Reaching a set volume per atom in InAgSe2 (I-42d) by changing the biaxial strain in the (110) plane

Target: a volume per atom of 27.454 Å³ for InAgSe2 (I-42d), with a tolerance of 0.020 Å³. We vary the biaxial strain in the (110) plane and calculate each case with PBEsol in VASP. Any run has to use one of -0.5, 0, +0.5 and +1 %. Settings in between are not available.

We start at 0 % and get 27.314 Å³. The current value is too low, and stretching a crystal usually gives it more volume. So the next run uses +0.5 %. The result is 27.441 Å³. That is inside the tolerance. No further runs are needed.